### Dependence of the mean nearest-neighbour distance of PbS (rock salt) on the biaxial strain in the (111) plane

The aim is to find the biaxial strain in the (111) plane at which the mean nearest-neighbour distance of PbS (rock salt) reaches 2.9719 Å, within 0.0020 Å. Calculations with WC in SIESTA are used to answer this. Calculations are available only at the settings -2, -1, 0, +1 and +2 %.

A first calculation at 0 % gives a value of 2.9629 Å. At this stage the value was too low. It is known that stretching a crystal usually moves its atoms apart. The search therefore turned to +2 %, and the result was 2.9822 Å. The last two results, joined by a straight line, point to about +0.9 %. Since the nearest available setting is +1 %, the next run is made there. It gives 2.9724 Å. The run at +1 % gives 2.9724 Å, which is close enough to 2.9719 Å. The search ends after three runs.